We sought to identify which of 9 films with (110) faces has an ionisation energy of 2.75 eV, to within 0.20 eV, by calculating the ionisation energy of one candidate at a time with vdW-DF-cx in SIESTA 5.4.2. The crystal structures used in these calculations had previously been relaxed with PBEsol.

The band gap of each candidate, as obtained in earlier calculations, appears in the table below.

\begin{tabular}{lrrr}
\hline
candidate & crystal structure & film & band gap (eV) \\
\hline
SiGeO4(110) & C222\_1 & 10.0 Å & 3.80 \\
SnPb4Se5(110) & I4/mmm & 12.1 Å & 0.79 \\
ZrHfO4(110) & I4\_1/a & 3.6 Å & 3.64 \\
BaLi4P2(110) & I4\_1/amd & 8.2 Å & 0.23 \\
Y2Sc3N5(110) & I4/mmm & 4.7 Å & 0.40 \\
Cs2SnCl6(110) & Fm-3m & 3.7 Å & 3.10 \\
HfSiO4(110) & F-43m & 11.6 Å & 0.89 \\
BPC2(110) & P222\_1 & 14.3 Å & 0.43 \\
Ge2N2O(110) & Cmc2\_1 & 19.7 Å & 2.06 \\
\hline
\end{tabular}

In previous work on films with (110) faces, crystals with a larger band gap were found for the most part to have a higher ionisation energy. This observation informed the order in which candidates were examined.

The search started with SiGeO4(110), yielding 8.02 eV.

The result lies above the target. The next candidate, BaLi4P2(110), has a smaller band gap (0.23 eV) and gave 2.86 eV.

This crystal thus satisfies the target of 2.75 eV and concludes the search.